Finding the pressure that gives SiGeSn2 (R3m) a chosen lattice parameter c

Our task is to find the pressure at which SiGeSn2 (R3m) has a lattice parameter c of 20.691 Å, within 0.007 Å. Calculations with GFN1-xTB, run in tblite 0.8.0, will answer it. We can carry out runs at 0, 0.5, 1 and 1.5 GPa and at no other settings.

The first run, at 0 GPa, gives 20.736 Å.

So far the value is too high. Physics gives a clear hint here: pressure usually shortens the lattice parameters. Following that hint, we move to 0.5 GPa and obtain 20.688 Å.

That is close enough to the target of 20.691 Å, so we stop.